This entry records a search for the share of As replaced by Sb that brings the lattice parameter c of AlGaIn2As4 (R3m) to 14.031 Å, with a tolerance of 0.080 Å. Each run uses PET-OMAD-S in UPET. The settings open to calculation are limited to 0, 37.5, 62.5, 75 and 100 %.

Starting at 62.5 %, the result is 14.504 Å. This is too high, and a single run does not show which way to move, so a second run is made at 100 %. It gives 14.869 Å. A linear estimate from the last two runs puts the target at roughly 14 %. The closest setting available is 0 %, and it gives 13.837 Å. The results at 0 % and 62.5 % bracket the target. A run at 37.5 %, which lies between them, gives 14.241 Å. The target of 14.031 Å falls between the results of two adjacent settings, 0 % and 37.5 %, and no available setting lies between these. Neither result is within the tolerance. The best available is 0 %, giving 13.837 Å, and a straight-line estimate places the target near 18 %.